This section identifies which of 13 crystals of space group R-3 has an effective hole mass of 2.6 mₑ, within 0.1 mₑ. The effective hole mass is calculated for one candidate at a time with PBE in the unnamed plane-wave code.

Values of minimum direct gap for the candidates, obtained in earlier calculations, are collected in the table below.

```
candidate,minimum direct gap (eV)
Li2NbBiO6,1.6
GaInO3,1.7
Li2TaAsO6,3.1
SrSnB2O6,4.1
CaSnB2O6,4.0
Cd4SiGeSn2O12,0.9
Li2NbSbO6,3.1
TaAg2AsO6,1.4
MgSnO3,2.8
Na2TaAsO6,2.5
Ba2LaSbO6,3.8
Sc4Ti3O12,2.7
Li2NbVO6,1.4
```

For crystals of space group R-3, previous results show a larger effective hole mass in most cases where the minimum direct gap is larger. This relation directs the search.

Calculated first, MgSnO3 has an effective hole mass of 1.9 mₑ. A result below the target calls for a crystal with a larger minimum direct gap. The next candidate, Li2TaAsO6 (3.1 eV), gives 2.6 mₑ. With its result inside the tolerance, this crystal is the one sought, and no further candidates are examined.